This section seeks, among 11 films with (010) faces, a crystal whose electron affinity equals 1.154 eV to within 0.100 eV, with each candidate calculated in turn using PBE0@PBE as implemented in GPAW. The geometries were not relaxed anew here, but taken from an earlier relaxation with r2SCAN.

The band gap of each candidate, known from earlier calculations, is listed in the following table.

```
candidate,crystal structure,film,band gap (eV)
AlIn2AsP2(010),Cm,6.2 Å,1.95
Al3As2P(010),Imm2,17.9 Å,2.30
Al4GaSb5(010),Imm2,10.9 Å,1.82
Lu2Se3(010),Immm,5.5 Å,3.58
Ta2O5(010),Cmmm,19.5 Å,3.50
Sr3P4(010),Fdd2,12.9 Å,2.23
NaNO2(010),Imm2,10.8 Å,4.72
CaCd2C3N6(010),C2/m,5.3 Å,4.28
CaC2(010),C2/c,4.1 Å,5.64
Al2Se3(010),Cc,6.7 Å,3.69
KClO3(010),P2_1/m,5.6 Å,7.68
```

The choice of candidates is guided by earlier results for films with (010) faces, in which the electron affinity is mostly smaller where the band gap is larger. The first candidate is NaNO2(010), and its electron affinity is calculated to be 3.239 eV. The result lies above the target, so the next candidate should have a larger band gap. This is KClO3(010), whose band gap is 7.68 eV, and it yields 0.690 eV. Since this is too low, a crystal with a smaller band gap is taken next: CaC2(010), with a band gap of 5.64 eV, which gives 1.551 eV. Across the three runs carried out, no crystal met the requirement. The guiding rule and the values already obtained indicate that the desired band gap should lie between 5.64 eV and 7.68 eV, and because none of the untried candidates falls inside these bounds, the search was brought to an end. The nearest value was found for CaC2(010), namely 1.551 eV.